**Finding a match for a given elastic constant C11 in crystals of four elements**

There are 8 crystals of four elements. We need one with an elastic constant C11 of 472.4 GPa within 9.0 GPa. Each candidate is run separately with SevenNet-0 in SevenNet.

The table lists the volume per atom for each candidate, from earlier calculations.

| candidate | volume per atom (Å³) |
|---|---|
| Co2NiRuSi8 (R3m) | 13.548 |
| PdPtSbI (P3m1) | 22.907 |
| NbW2CN2 (P3m1) | 10.768 |
| CaSnSO2 (P4/mmm) | 16.683 |
| InCu2BTe4 (I-4) | 26.441 |
| CaSn2PbO6 (P4/mmm) | 13.710 |
| MgSc2N2F2 (F-43m) | 13.702 |
| Ba4TlCdSn2 (R-3m) | 39.014 |

For crystals of four elements, earlier results show a trend: those with a larger volume per atom mostly have a lower elastic constant C11. The search uses this.

The first run is on CaSn2PbO6. It gives 284.7 GPa. Too low. Next is a crystal with a smaller volume per atom: NbW2CN2, at 10.768 Å³. It gives 469.5 GPa. This is the crystal that was looked for. The search ends after two runs.